At which share of Pb replaced by Ge does the longitudinal speed of sound of PbSe (rock salt) reach 4.1 km/s, within 0.1 km/s? We answer this with PBE calculations in GPAW. Runs are possible only at 0, 25, 50, 75 and 100 %.

A first calculation at 25 % yields 3.4 km/s.

The value is below the target. To find the direction, we run at 50 % and get 3.7 km/s.

A straight line through the last two runs reaches the target at about 83 %. The nearest available setting is 75 %. It gives 4.1 km/s.

The result meets the target of 4.1 km/s within the tolerance. The search ends after three runs.